**Searching among crystals of space group R-3 for a target linear thermal expansion coefficient at 300 K**

Among 14 crystals of space group R-3, we search for one with a linear thermal expansion coefficient at 300 K of 10.81 ×10⁻⁶/K within 0.70 ×10⁻⁶/K, calculating each candidate separately with PET-OMAD-S in UPET.

Earlier calculations give the following values of shear modulus for the candidates.

| candidate | shear modulus (GPa) |
|---|---|
| CdTiO3 | 49.3 |
| CdPdF6 | 16.2 |
| GaInF6 | 28.4 |
| NaNbO3 | 38.3 |
| MgSnO3 | 76.2 |
| MgSnB2O6 | 87.3 |
| MgGeO3 | 95.0 |
| ZrCdO3 | 44.5 |
| ZnSiO3 | 69.9 |
| MgGeS3 | 32.2 |
| MgSiO3 | 124.7 |
| MgPdF6 | 29.2 |
| PdPt2Te6 | 30.6 |
| Pd3PtAs8 | 61.1 |

Earlier results for crystals of space group R-3 show that those with a higher shear modulus mostly have a smaller linear thermal expansion coefficient at 300 K. This was used to guide the choice of the next candidate. For the first candidate, MgGeO3, the result is 7.38 ×10⁻⁶/K. Too low, so a crystal with a lower shear modulus is tried: MgSnO3, at 76.2 GPa, which gives 7.71 ×10⁻⁶/K. The value lies below the target. The next candidate, Pd3PtAs8, has a lower shear modulus of 61.1 GPa and gives 9.19 ×10⁻⁶/K. A straight line through the last two results suggests a shear modulus near 44.6 GPa. Of those remaining, ZrCdO3 (44.5 GPa) is closest, and it gives 8.42 ×10⁻⁶/K. Contrary to the rule of thumb, the result for ZrCdO3 is further from the target. This means the shear modulus is not all that counts, and another candidate is needed. Since the value is too low, the next candidate is MgGeS3, with a lower shear modulus of 32.2 GPa. Its result is 10.62 ×10⁻⁶/K. This is within the tolerance, and the search ended after five runs with this crystal.